# A target mean nearest-neighbour distance and where to find it among crystals of space group Cm

We want a crystal with a mean nearest-neighbour distance of 1.7643 Å, give or take 0.0400 Å, from a set of 15 crystals of space group Cm. Each candidate gets its own PBEsol calculation in VASP.

The mean atomic mass of every candidate is already known and listed below.

| candidate | mean atomic mass (u) |
|---|---|
| Al3Ga3Bi2N4 | 63.7 |
| Si3Ge2Sn3C4 | 52.8 |
| AlGa6SbAs6 | 72.6 |
| Si2Ge5Sn5 | 84.4 |
| ZnHg3Te2Se2 | 135.0 |
| Co4Cu | 59.9 |
| ZnIn2Se3S | 80.6 |
| Zn3HgTe4 | 113.4 |
| Ta3CN2 | 97.1 |
| Lu2SiGeO7 | 51.1 |
| AlB4As2N3 | 26.2 |
| HfW3Si6Ge2 | 87.0 |
| Hf4TeSe7 | 116.2 |
| GaGeSn2 | 94.9 |
| Hg5SeS4 | 121.0 |

We can use a trend seen before in crystals of space group Cm: a higher mean atomic mass mostly comes with a larger mean nearest-neighbour distance. It points to the next candidate.

First up is Si2Ge5Sn5, with a mean nearest-neighbour distance of 2.5217 Å. Since the result is too high, we turn to AlB4As2N3, which has a lower mean atomic mass (26.2 u). It gives 1.7135 Å. Since the result is too low, we turn to Si3Ge2Sn3C4, which has a higher mean atomic mass (52.8 u). It gives 2.0511 Å. The last result sits above the target. Next comes Lu2SiGeO7, with its lower mean atomic mass of 51.1 u, and it gives 1.7753 Å. This is the crystal we were looking for, so the search stops here.